**Screening films that contain lanthanum for a target ionisation energy**

Among 14 films that contain lanthanum, a crystal with an ionisation energy of 7.00 eV, within 0.20 eV, was sought. Candidates were calculated one after another using PBEsol in the unnamed code.

For each candidate, mean nearest-neighbour distance was available from earlier calculations and is shown here.

| candidate | crystal structure | film | mean nearest-neighbour distance (Å) |
|---|---|---|---|
| LaNbO4(110) | C2/c | 9.8 Å | 1.960 |
| La2MgHfSO5(11-20) | – | 11 Å, S at the surface | 2.134 |
| KLaTi2O6(100) | I-42m | 10.9 Å | 1.989 |
| La3YO6(11-20) | P3m1 | 5.8 Å | 2.218 |
| LaCoSi(100) | P4/nmm | 4.0 Å | 2.274 |
| LaBiTe2O(110) | P4/nmm | 8.5 Å | 2.630 |
| LaTaO4(010) | C2/c | 11.4 Å | 1.954 |
| La2MgMnO6(11-20) | R-3 | 8.2 Å | 1.970 |
| KLaHf2O6(100) | I-42m | 5.7 Å | 2.092 |
| LaSi(010) | Pnma | 4.0 Å | 2.674 |
| LaBiTeO2(100) | I4mm | 4.0 Å | 2.343 |
| LaRhO3(001) | Pnma | 5.4 Å | 2.063 |
| Li3LaBi2(10-10) | – | 12 Å, Li at the surface | 2.856 |
| Ba2LaTaO6(010) | C2/m | 6.0 Å | 2.127 |

The choice was guided by earlier results for films that contain lanthanum: in most of them, a larger mean nearest-neighbour distance came with a lower ionisation energy.

The first candidate was LaBiTeO2(100), with an ionisation energy of 4.52 eV.

To bring the value up toward the target, LaTaO4(010) was taken next for its smaller mean nearest-neighbour distance of 1.954 Å. The result was 6.88 eV.

With a result within the tolerance around the target of 7.00 eV, this crystal was taken as the match after two runs.